### The formation energy of crystals of space group P4_2/mnm that contain fluorine and the search for a specified value

Among 15 crystals of space group P4_2/mnm that contain fluorine, one with a formation energy within 0.05 eV/atom of -1.76 eV/atom is sought. Calculations are performed with PBE+U in VASP for a single candidate at a time.

For all candidates, the mean atomic mass is available in advance, as shown below.

| candidate | mean atomic mass (u) |
|---|---|
| Mn2CuF6 | 31.9 |
| Fe2HgF6 | 47.4 |
| Mg2NiF6 | 24.6 |
| CrAu2F6 | 62.2 |
| Zn2FeF6 | 33.4 |
| Co2AgF6 | 37.7 |
| Na2VF6 | 23.4 |
| Li2VF6 | 19.9 |
| CrCu2F6 | 32.6 |
| Mn3O2F4 | 30.3 |
| TlNi2F6 | 48.4 |
| Fe2SnF6 | 38.3 |
| Fe2NiF6 | 31.6 |
| MnHg2F6 | 63.3 |
| CoNi2F6 | 32.3 |

In earlier results for crystals of space group P4_2/mnm that contain fluorine, the crystals with a higher mean atomic mass mostly also have a higher formation energy. The search makes use of this. Fe2NiF6 is calculated first. Its formation energy is -2.52 eV/atom. The value is below the target. A higher mean atomic mass is therefore sought, and TlNi2F6 (48.4 u) is calculated next, giving -2.17 eV/atom. As the result falls short of the target, the next candidate should have a higher mean atomic mass. CrAu2F6, at 62.2 u, is chosen and yields -1.76 eV/atom. The search among the crystals is therefore complete, with this crystal meeting the target of -1.76 eV/atom.